SevenNet-l3i5 calculations in SevenNet 0.13.0 are run on 11 crystals of the WC type, one at a time, until one shows a mean nearest-neighbour distance of 2.681 Å within 0.010 Å. The following table gives the mean atomic mass, already known, for each candidate.

| candidate | mean atomic mass (u) |
|---|---|
| LiRh | 54.9 |
| FeNi | 57.3 |
| NiPd | 82.6 |
| BP | 20.9 |
| IrRu | 146.6 |
| ZrTe | 109.4 |
| PtMo | 145.5 |
| GaP | 50.3 |
| LiIr | 99.6 |
| AlP | 29.0 |
| InP | 72.9 |

Earlier results for crystals of the WC type show that those with a higher mean atomic mass mostly have a larger mean nearest-neighbour distance. This guides the choice.

NiPd is calculated first and gives 2.627 Å. This is too low, so the next candidate has a higher mean atomic mass: ZrTe, at 109.4 u. It gives 2.937 Å. By a linear estimate, the target corresponds to a mean atomic mass of about 87.3 u. The next candidate is LiIr, nearest at 99.6 u, which gives 2.671 Å. This crystal is the match, and the search concludes.